A target electron affinity among films with (100) faces

The aim here is to find, among 10 films with (100) faces, one with an electron affinity of 3.626 eV to within 0.060 eV. Each candidate is calculated in turn using PBE in CP2K 2026.2. The geometries were taken from an earlier relaxation carried out with LDA. From earlier calculations, we have the following values of band gap for the candidates.

| candidate | crystal structure | film | band gap (eV) |
|---|---|---|---|
| SrTiO3(100) | I4/mcm | 8.2 Å | 2.55 |
| Cs2TiIBrCl4(100) | I4mm | 3.7 Å | 1.60 |
| CaMoS2Cl(100) | I-4m2 | 7.6 Å | 0.25 |
| RbGaF4(100) | I-4m2 | 14.8 Å | 4.87 |
| HfTiO4(100) | P-42_1m | 7.0 Å | 2.70 |
| ZrTi3O8(100) | Cmmm | 9.7 Å | 1.60 |
| HfO2(100) | P4_2/nmc | 8.8 Å | 3.47 |
| ZrO2(100) | Pca2_1 | 7.8 Å | 3.69 |
| Sc2SeS2(100) | I-4m2 | 3.8 Å | 1.47 |
| Ga2S3(100) | Imm2 | 12.6 Å | 1.95 |

Looking at earlier results for films with (100) faces, a larger band gap usually comes with a smaller electron affinity. The search makes use of this. The first candidate is HfTiO4(100), with an electron affinity of 4.993 eV. Since the result is above the target, the next candidate should have a larger band gap. We pick RbGaF4(100) (4.87 eV), which gives 3.620 eV. This crystal fits the target of 3.626 eV, which ends the search.